We calculate the elastic constant C12 of 9 crystals that contain lutetium one by one with MACE-MPA-0 in MACE 0.3.16 until one reaches 77 GPa within 3 GPa. For each candidate, the formation energy is already known from earlier calculations:

<table>
<tr><th>candidate</th><th>structure</th><th>formation energy (eV/atom)</th></tr>
<tr><td>La2LuAlO6</td><td>R3</td><td>-3.416</td></tr>
<tr><td>LuSc2AlO6</td><td>P-6m2</td><td>-3.439</td></tr>
<tr><td>Lu4ScAl2GaO12</td><td>R3</td><td>-3.327</td></tr>
<tr><td>LuZrHf2</td><td>P-6m2</td><td>0.055</td></tr>
<tr><td>Lu2Se2S</td><td>P-6m2</td><td>-1.673</td></tr>
<tr><td>LuMgNO</td><td>P4/mmm</td><td>-2.303</td></tr>
<tr><td>LuZrN2</td><td>R-3m</td><td>-1.872</td></tr>
<tr><td>LuScIn2O6</td><td>P-3m1</td><td>-2.647</td></tr>
<tr><td>LuNbSiGeO8</td><td>I-4m2</td><td>-2.767</td></tr>
</table>

The choice follows a trend from earlier results for crystals that contain lutetium: where the formation energy is higher, the elastic constant C12 is mostly lower.

Our first calculation, for La2LuAlO6, gives an elastic constant C12 of 123 GPa. This is too high, so we turn to a crystal with a higher formation energy: LuMgNO, with -2.303 eV/atom, which gives 49 GPa. A linear estimate from the last two results places the target near a formation energy of -2.724 eV/atom. The nearest remaining candidate is LuNbSiGeO8 (-2.767 eV/atom), which yields 76 GPa. This crystal meets the target of 77 GPa, and the search stops.